## Searching crystals of three elements for a given minimum direct gap

Task: among 10 crystals of three elements, find one with a minimum direct gap of 1.1 eV, within 0.2 eV. The minimum direct gap is calculated one candidate at a time with PBEsol in Quantum ESPRESSO. Known from earlier calculations, the mean nearest-neighbour distance values of the candidates are as follows.

| candidate | mean nearest-neighbour distance (Å) |
|---|---|
| KClO4 (P4_2/nmc) | 1.7024 |
| Na3AgO2 (R-3m) | 2.0880 |
| ZrNiGe (half-Heusler) | 2.5190 |
| TiSi2C3 (P6_3mc) | 1.9106 |
| Cd6Te5Se (Cm) | 2.7411 |
| ZnCdTe2 (P3m1) | 2.6817 |
| Sc2Ti2Se7 (C2/m) | 2.4583 |
| Zn2NCl (Pna2_1) | 2.0286 |
| LaAlO3 (R-3) | 1.9963 |
| Ge4SnTe5 (R3m) | 2.8758 |

The choice rests on earlier results for crystals of three elements. There, the minimum direct gap is mostly smaller where the mean nearest-neighbour distance is larger.

1. LaAlO3 comes first, with a minimum direct gap of 4.2 eV.
2. The last result is above the target, so the search moves to a larger mean nearest-neighbour distance. Cd6Te5Se, with 2.7411 Å, gives 0.5 eV.
3. The last two points suggest, on a straight line, a mean nearest-neighbour distance of about 2.6203 Å. With 2.6817 Å, ZnCdTe2 is the closest remaining choice, giving 0.7 eV.
4. Too low. A crystal with a smaller mean nearest-neighbour distance comes next: ZrNiGe, at 2.5190 Å. It gives 1.0 eV.

This is the crystal that was looked for.